At what biaxial strain in the (0001) plane does the volume per atom of CrTe (NiAs type) reach 23.567 Å³, within 0.040 Å³? This is determined by calculations with PET-OMat-S in UPET. The runs are restricted to the settings -1, 0, +1 and +2 %. Intermediate values cannot be computed.

The search begins at 0 %, with a result of 23.288 Å³.

As stretching a crystal usually gives it more volume, and the present result is too low, the setting +2 % lies on the appropriate side. Its run gives 23.808 Å³.

A straight line through the last two runs reaches the target at about +1.1 %. The nearest setting available is +1 %, which gives 23.575 Å³.

This value meets the tolerance, and no further runs are needed.